Which share of Ca replaced by La brings the lattice parameter a of Ca (fcc) to 5.19 Å? We accept anything within 0.02 Å. To find out, we run PET-OMAD-S in UPET 0.3.1. Nothing between the listed points is computed. The available settings are 0, 25, 75 and 100 %.

Start with 100 %. The value comes out at 5.13 Å. At the extreme setting used first, the computed value is too low. The remaining settings lie on a single side, and 75 % is taken next. It gives 5.23 Å. So no available setting meets the target of 5.19 Å. The neighbours 75 % and 100 % bracket it. Both results miss the tolerance. The nearer one is 75 %, giving 5.23 Å. A linear estimate puts the target at about 85 %.